We look for the biaxial strain in the (0001) plane that gives BaO (NiAs type) a strain normal to the plane of 0.212 %, to within 0.040 %, using PBE in VASP. The setup allows runs at -1, -0.5, +0.5 and +1 % and at no other settings.

We start at −1 % and get 0.380 %.

The current value is too high. Because a crystal that is stretched in a plane usually gets thinner across it, the search continues with −0.5 % and gets 0.187 %.

The result falls within the tolerance, and the search ends.